On locating a prescribed density of states near the Fermi level among films that contain cobalt

It is asked which of 10 films that contain cobalt has a density of states near the Fermi level of 1.052 states/eV per atom, within 0.030 states/eV per atom. The density of states near the Fermi level is calculated with PBEsol in VASP for one candidate at a time.

The mean nearest-neighbour distance of each candidate is known from earlier calculations and is listed in the table below.

```
candidate       crystal structure                     film  mean nearest-neighbour distance (Å)
TiAlCo2(110)               P4/mmm                    6.2 Å                                 2.43
MnCoMoB4(001)                   –  12 Å, Mn at the surface                                 1.94
CoAgIr(100)                  Imm2                    4.0 Å                                 2.48
CoCu5(001)                   P2/m                   12.4 Å                                 2.47
Co2Pd(110)                 I4/mmm                    9.2 Å                                 2.40
TiCoSi(001)                  Pnma                   10.2 Å                                 2.34
ZrCoNiSi2(100)              I-4m2                    7.4 Å                                 2.31
Al4CoRu(11-20)               R-3m                    4.0 Å                                 2.34
CoNiPt(110)                  I4mm                    7.4 Å                                 2.41
CoPt(110)                       –  11 Å, Pt at the surface                                 2.56
```

Earlier results for films that contain cobalt show that those with a larger mean nearest-neighbour distance mostly have a higher density of states near the Fermi level. This is used to guide the choice of candidates. The first candidate is CoNiPt(110), for which a density of states near the Fermi level of 1.229 states/eV per atom is obtained. To lower the result, a crystal with a smaller mean nearest-neighbour distance is required, and TiCoSi(001), with 2.34 Å, is selected. It gives 1.054 states/eV per atom. This crystal is therefore the one that was sought, and the search ends.